### Identifying which of the films that contain cobalt meets a set net spin moment per atom

This search looked for a crystal among 8 films that contain cobalt whose net spin moment per atom was 1.965 μB to within 0.060 μB. Each candidate was calculated separately with LDA in Quantum ESPRESSO 7.5. The geometries had been relaxed with a different method, PBE, prior to these calculations.

For each candidate, density of states near the Fermi level was available from earlier calculations and is shown here.

| candidate | crystal structure | film | DOS within 0.2 eV of the Fermi level (states/eV per atom) |
|---|---|---|---|
| CoPt(101) | P4/mmm | 10.9 Å | 1.3 |
| Co2Rh(010) | Immm | 9.0 Å | 1.6 |
| Co2PtRuSi4(100) | – | 9 Å, Pt at the surface | 0.8 |
| Co2Ni3H5(001) | – | 9 Å, Co at the surface | 0.8 |
| FeCo2(0001) | CdI2 type | 12.3 Å | 1.3 |
| Fe2CoAu(110) | Pmmm | 6.5 Å | 1.1 |
| Co3Cu2(111) | – | 10 Å, Cu at the surface | 0.9 |
| Co3Ru2(111) | – | 10 Å, Ru at the surface | 1.4 |

For films that contain cobalt, earlier results indicated that net spin moment per atom mostly rose with density of states near the Fermi level, with a higher density of states near the Fermi level giving a larger net spin moment per atom. Candidates were chosen accordingly.

1. The first calculation, for Co3Cu2(111), gave 0.957 μB.
2. Being too low, the value called for a crystal with a higher density of states near the Fermi level. FeCo2(0001), at 1.3 states/eV per atom, was chosen and gave 1.936 μB.

This crystal met the tolerance, and the search ended with it. In total, two runs were made.